MnFePdPt (Cmmm): the biaxial strain in the (001) plane that gives an in-plane stress of 6.43 GPa within 0.70 GPa is sought. Each run uses PBEsol in VASP. We can compute at -2, -1, +1 and +2 %, and at no setting in between.

First run at -1 % gives -3.81 GPa. As more stretching needs more tensile stress, a value that is too low calls for a step toward +1 %. That run gives 3.60 GPa.

Straight-line estimate: +1.8 %. Next run at +2 %, the nearest available, returns 6.91 GPa. Close enough to the target of 6.43 GPa. Search finished.